We want the biaxial strain in the (111) plane at which MnPtSn (half-Heusler) has a maximum atomic spin moment of 3.554 μB, to within 0.005 μB. The runs use PBEsol in VASP 6.6.1. The available settings are -2, -1, 0, +1 and +2 %. There are no runs at any other setting.

At 0 %, the result is 3.612 μB.
Too high, and one run alone gives no direction. At +1 % the result is 3.638 μB.
Draw a straight line through the last two points: it hits the target near −2.2 %. We take −2 %, the closest setting, and get 3.555 μB.
Inside the tolerance. The search finishes after three runs.